## Selecting one of the films that contain sodium by its surface energy

To find which of 12 films that contain sodium has a surface energy of 1.496 J/m² within 0.050 J/m², candidates are calculated one at a time with PBE in the unnamed code.

Earlier calculations provide the mean nearest-neighbour distance for all candidates, shown in the table.

<table>
<tr><th>candidate</th><th>crystal structure</th><th>film</th><th>mean nearest-neighbour distance (Å)</th></tr>
<tr><td>K2NaAlAs2(010)</td><td>Ibam</td><td>7.6 Å</td><td>2.872</td></tr>
<tr><td>NaCuO2(010)</td><td>C2/m</td><td>8.3 Å</td><td>1.876</td></tr>
<tr><td>KNaGe7(11-20)</td><td>P3m1</td><td>9.4 Å</td><td>2.713</td></tr>
<tr><td>Na3ScCl6(010)</td><td>P2_1/c</td><td>14.4 Å</td><td>2.558</td></tr>
<tr><td>Na2CdSi(110)</td><td>F-43m</td><td>7.4 Å</td><td>2.926</td></tr>
<tr><td>Na2Au2GePb(010)</td><td>Cm</td><td>6.9 Å</td><td>2.778</td></tr>
<tr><td>NaCr2S4(110)</td><td>P2/m</td><td>9.0 Å</td><td>2.378</td></tr>
<tr><td>Na2Zn(101)</td><td>I4/mcm</td><td>11.2 Å</td><td>2.928</td></tr>
<tr><td>Na4MgTe2Cl2(100)</td><td>I4/mmm</td><td>8.8 Å</td><td>2.787</td></tr>
<tr><td>Na3WMo2O6(100)</td><td>C2/m</td><td>5.1 Å</td><td>2.056</td></tr>
<tr><td>NaY2ScS4(010)</td><td>C2/m</td><td>7.7 Å</td><td>2.634</td></tr>
<tr><td>NaHg2(10-11)</td><td>P6/mmm</td><td>10.7 Å</td><td>3.090</td></tr>
</table>

The choice is guided by a trend seen in earlier results for films that contain sodium: those with a larger mean nearest-neighbour distance mostly show a lower surface energy.

The search starts with Na2Au2GePb(010), whose surface energy comes out as 0.493 J/m².

That is too low, so a crystal with a smaller mean nearest-neighbour distance comes next: Na3WMo2O6(100), whose mean nearest-neighbour distance is 2.056 Å. It gives 1.527 J/m².

Since the value is within the tolerance, this crystal is the answer, and no further crystals need to be checked.